The share of Se replaced by S at which GaInTeSe (single layer) reaches a target mean nearest-neighbour distance

We determine the share of Se replaced by S at which GaInTeSe (single layer) has a mean nearest-neighbour distance of 2.6198 Å. The tolerance is 0.0020 Å. Calculations use PET-MAD-S 1.6 as implemented in UPET. Calculations are available only at 0, 25, 50, 75 and 100 %.

We begin with 50 %, which gives 2.6089 Å. This value is too low. One run does not show the direction, so we try 75 %. It gives 2.6017 Å. The previous step increased the distance to the target. We therefore try 0 % on the other side. The result is 2.6408 Å. The target lies between the results at 0 % and 50 %, so the next run is at 25 %, between the two. It gives 2.6208 Å. The target, 2.6198 Å, is thus met within the tolerance. In total the search took four runs.